Finding a crystal with a chosen density among crystals that contain silver

Question: which of 10 crystals that contain silver reaches a density of 4.3 g/cm³, within 0.3 g/cm³? I answer it one calculation at a time, with PET-MAD-S 1.6 in UPET. Each candidate with its known mean atomic mass:

```
candidate       structure  mean atomic mass (u)
GaIn3Ag3Sb             Pm                   107
Sc2CuAg              P4mm                    65
InAgSn       half-Heusler                   114
GaAgB4C4             P2/m                    27
Al12CuAgIr2          P3m1                    55
Cu2AgPt            I4/mmm                   108
Zn2AlAgSe4          I-42m                    73
LaAg3Si2           P6/mmm                    86
InAg2Au             P-3m1                   132
CsAgCl2              Cmcm                    78
```

My choice follows earlier results for crystals that contain silver, in which the density is mostly higher where the mean atomic mass is higher.

The first calculation, for Al12CuAgIr2, gives 5.8 g/cm³. Too high. Moving to a lower mean atomic mass, the next choice is GaAgB4C4 (27 u), which yields 4.4 g/cm³. So this is the one, and I stop here.